From a pool of 10 crystals of two elements, one candidate at a time is calculated with PBE0 in VASP, with the goal of finding a band gap of 3.14 eV to within 0.10 eV. The geometries used here were obtained from earlier relaxations with r2SCAN.

The mean atomic mass, already known for every candidate, is listed below.

| candidate | structure | mean atomic mass (u) |
|---|---|---|
| ZrO2 | rutile | 41.07 |
| TiO2 | C2/m | 26.62 |
| Ga2S3 | Imm2 | 47.13 |
| GaN | zinc blende | 41.87 |
| BaSe3 | Cmcm | 93.56 |
| MgSe | NiAs type | 51.64 |
| CdSe | P4_2/mnm | 95.69 |
| ZnSe | zinc blende | 72.18 |
| SiSn | zinc blende | 73.40 |
| MgSe | rock salt | 51.64 |

The choice of candidates is guided by the observation, from earlier results for crystals of two elements, that a higher mean atomic mass tends to coincide with a smaller band gap.

SiSn is calculated first and gives 1.76 eV.

The result is below the target, so MgSe (NiAs type), with a lower mean atomic mass of 51.64 u, is calculated next and gives 4.03 eV.

As this exceeds the target, a crystal with a higher mean atomic mass is chosen next: ZnSe, with 72.18 u, which gives 3.09 eV.

After three runs, ZnSe is found to give 3.09 eV, within tolerance of the target.